Which of 8 crystals of space group P-6m2 has a volume per atom of 16.00 Å³, to within 0.70 Å³? We calculate the volume per atom for one candidate at a time, using PBEsol in VASP.

The table below lists the mean atomic mass of each candidate, which is already known.

```
candidate,mean atomic mass (u)
NaYNi4Si2,50.4
SnBiF,115.6
Zn2BrCl3,52.8
TiTaSi2,71.2
VMnC2,32.5
BaInPt,149.1
Co2SO,41.5
RbGe2AsBr2,77.6
```

For crystals of space group P-6m2, earlier results suggest that the volume per atom is mostly larger where the mean atomic mass is higher. This is our guide in choosing the next candidate.

1. We begin with SnBiF, which gives a volume per atom of 21.43 Å³.
2. That is too high, so we pick a crystal with a lower mean atomic mass: RbGe2AsBr2, whose mean atomic mass is 77.6 u. It gives 27.25 Å³.
3. This time the rule of thumb fails: RbGe2AsBr2 is further from the target than before. So mean atomic mass is not all that counts, and we keep going. Since the value is too high, we look for a lower mean atomic mass. VMnC2 has 32.5 u, and its result is 8.24 Å³.
4. If we draw a straight line through the last two results, the target falls at a mean atomic mass of roughly 50.9 u. The closest remaining candidate is NaYNi4Si2 (50.4 u), which gives 16.13 Å³.

That is close enough to the target of 16.00 Å³, so the search ends with this crystal.